**Search for a target band gap among crystals of three elements**

Using GLLB-SC in GPAW 26.7.0, the band gap is calculated for candidates from a set of 13 crystals of three elements, one after another, until one reaches 1.24 eV within 0.20 eV. Structural relaxation was done separately, with PBEsol, before the properties were calculated. Before the search, the mean atomic mass of all candidates is known. The values are given below.

```
candidate,structure,mean atomic mass (u)
B2SbP,P-4m2,44
Mg2ZnO3,I4/mmm,27
Al7GaN8,Pm,23
Ca2AsCl,P3m1,48
SiC2N4,Pm,15
Zn2SeS,P-4m2,60
SrSiN2,Cmce,36
Pb2SeS,C2/m,131
CaZn2O3,P3m1,36
Y3InN4,Cmmm,55
InAgO2,P6_3/mmc,64
Al2SbAs,P-4m2,63
GaB3P4,P-43m,28
```

For crystals of three elements, earlier results show a general trend: where the mean atomic mass is higher, the band gap is mostly smaller. This trend guides the choice.

The search begins with Al2SbAs, and the calculation gives 1.49 eV. Because the last result is too high, the search moves to a crystal with a higher mean atomic mass, namely InAgO2 (64 u). The result is 1.38 eV. This crystal meets the target of 1.24 eV within the tolerance, and the search ends after two runs.